## Finding the pressure that gives PbTiO3 (cubic perovskite) the wanted volume per atom

The aim is to locate the pressure for which PbTiO3 (cubic perovskite) has a volume per atom of 12.028 Å³, accurate to 0.050 Å³, and CP2K calculations at the PBE level serve this purpose. It should be kept in mind that the available settings are limited to 0, 4, 8 and 16 GPa.

The first run, at 0 GPa, gives 12.512 Å³. The result so far was too high, and since pressure lowers the volume per atom, the next run used 4 GPa, which gave 12.241 Å³. A linear estimate based on the two latest runs gives roughly 7.1 GPa, and the calculation at the closest available setting, 8 GPa, returns 11.999 Å³. This lies within the tolerance, and the search ended there.